## Screening elemental crystals by Grüneisen parameter

Which of 13 elemental crystals has a Grüneisen parameter of 1.17, within 0.09? The Grüneisen parameter is calculated one candidate at a time with PBEsol in VASP 6.6.1. The following table gives the bulk modulus of every candidate. The values come from earlier calculations.

```
candidate      bulk modulus (GPa)
Ru (fcc)                   343.96
Au (P6_3/mmc)              174.62
Te (P3_121)                 36.63
Ti (P6/mmm)                119.60
Ca (P6_3/mmc)               17.98
Au (bcc)                   175.12
Ge (Cmcm)                   59.08
Au (hcp)                   174.04
P (R-3m)                    67.60
Cu (R-3m)                  165.85
Cu (P6_3/mmc)              166.01
Nb (Fd-3m)                 182.82
Lu (hcp)                    50.97
```

In earlier results for elemental crystals, bulk modulus and Grüneisen parameter mostly rise together. We pick candidates with this in mind.

We start with Lu, which gives 0.85. The value is below the target, so we pick a higher bulk modulus. P has 67.60 GPa and gives 0.91. This is too low. A crystal with a higher bulk modulus is next: Ti, with 119.60 GPa. It gives 1.25. This crystal matches the target. No further candidates are needed.